Among 8 crystals of space group C2/m that contain oxygen, we seek a crystal whose effective electron mass equals 0.52 mₑ to within 0.01 mₑ. Candidates are calculated one after the other with SCAN, using VASP. For each candidate, the table below gives the band gap obtained in previous calculations.

```
candidate  band gap (eV)
Ba2TaBiO6          2.761
ZnSnO3             1.942
Pb2SO5             3.397
TaPb2BiO6          1.919
Ca2TaBiO6          2.597
WMoO6              0.602
Sn2SO5             2.760
Sr2TaBiO6          2.620
```

Among crystals of space group C2/m that contain oxygen, a larger band gap has mostly gone with a larger effective electron mass in earlier results, and the choice is made accordingly.

1. TaPb2BiO6 is calculated first and gives 0.45 mₑ.
2. The result falls short of the target. The next candidate is therefore Ca2TaBiO6, whose band gap is larger at 2.597 eV. Its result is 0.47 mₑ.
3. The value lies below the target. Choosing a larger band gap, the next candidate is Ba2TaBiO6 at 2.761 eV, giving 0.48 mₑ.
4. Being below the target, the result points to a crystal with a larger band gap. For Pb2SO5, with 3.397 eV, the calculation gives 0.58 mₑ.

For the target of 0.52 mₑ, the required band gap lies between 2.761 eV and 3.397 eV, as follows from the results collected and the rule applied in the search. No untried candidate has a band gap within these bounds, so the search closes with no match. The closest result was that of Ba2TaBiO6, 0.48 mₑ.